**Which of the films with (100) faces has the required net spin moment per atom**

Given 10 films with (100) faces, we look for one whose net spin moment per atom equals 1.06 μB within 0.06 μB, calculating candidates one by one with PBE in VASP. Values of density of states near the Fermi level for the candidates, known from earlier calculations, are given in the table.

```json
[
  {"candidate": "Fe3Ni2Pt(100)", "crystal structure": "Cmmm", "film": "7.3 Å", "DOS within 0.2 eV of the Fermi level (states/eV per atom)": 1.1},
  {"candidate": "IrSnO4(100)", "crystal structure": "Cmmm", "film": "6.6 Å", "DOS within 0.2 eV of the Fermi level (states/eV per atom)": 0.5},
  {"candidate": "CaMn2Pb2(100)", "crystal structure": "I4/mmm", "film": "4.5 Å", "DOS within 0.2 eV of the Fermi level (states/eV per atom)": 0.8},
  {"candidate": "Al2CoNi(100)", "crystal structure": "I4/mmm", "film": "8.1 Å", "DOS within 0.2 eV of the Fermi level (states/eV per atom)": 0.6},
  {"candidate": "Ni2Pt(100)", "crystal structure": "Immm", "film": "6.7 Å", "DOS within 0.2 eV of the Fermi level (states/eV per atom)": 1.6},
  {"candidate": "VTeO(100)", "crystal structure": "Cmmm", "film": "12.8 Å", "DOS within 0.2 eV of the Fermi level (states/eV per atom)": 0.6},
  {"candidate": "MnMo(100)", "crystal structure": "Cmmm", "film": "9.3 Å", "DOS within 0.2 eV of the Fermi level (states/eV per atom)": 1.0},
  {"candidate": "CoNiPt(100)", "crystal structure": "Imm2", "film": "5.3 Å", "DOS within 0.2 eV of the Fermi level (states/eV per atom)": 1.3},
  {"candidate": "Fe3Ni2(100)", "crystal structure": "C2/m", "film": "11.6 Å", "DOS within 0.2 eV of the Fermi level (states/eV per atom)": 1.1},
  {"candidate": "ZrCoH3(100)", "crystal structure": "Cmcm", "film": "3.5 Å", "DOS within 0.2 eV of the Fermi level (states/eV per atom)": 0.4}
]
```

Earlier results for films with (100) faces show that those with a higher density of states near the Fermi level mostly have a larger net spin moment per atom. This guides the choice of the next candidate.

We begin with Fe3Ni2Pt(100) and obtain 1.69 μB.

The value exceeds the target, so the choice moves to a lower density of states near the Fermi level. Al2CoNi(100) (0.6 states/eV per atom) gives 0.03 μB.

The result falls short of the target. We therefore choose MnMo(100), whose density of states near the Fermi level is higher (1.0 states/eV per atom), and obtain 1.02 μB.

The search therefore ends with this crystal.